Selection of crystals that contain tungsten by formation energy

The question addressed here is which of 12 crystals that contain tungsten has a formation energy of -2.40 eV/atom, within 0.10 eV/atom. The formation energy is calculated for one candidate at a time with PBEsol in GPAW 26.7.0.

The table below gives the mean atomic mass, known in advance, for every candidate.

```
candidate,structure,mean atomic mass (u)
W2S3O3,Cmmm,64
TaW2MoP4,Cm,96
Ta3WO8,Cmmm,71
HfWS4,Cmmm,82
CoCuW8Si2,P422,137
TaWTe3S,Pm,130
MnFeW2Si4,Pmc2_1,74
TiW,Pmmn,116
Cd2WMoO8,P2,53
V2W2Si5Ge3,Pm,69
HfV2WO8,Pmmm,49
TaWMo,Cmmm,154
```

Earlier results for crystals that contain tungsten show that those with a higher mean atomic mass mostly have a higher formation energy, and this tendency guides the choice of candidates. For TaW2MoP4, the first candidate, the formation energy is found to be -0.69 eV/atom. As the result is too high, HfV2WO8 is chosen next, its mean atomic mass of 49 u being lower. It produces -2.46 eV/atom. The result matches the target of -2.40 eV/atom, so this crystal is the one sought, found after two runs.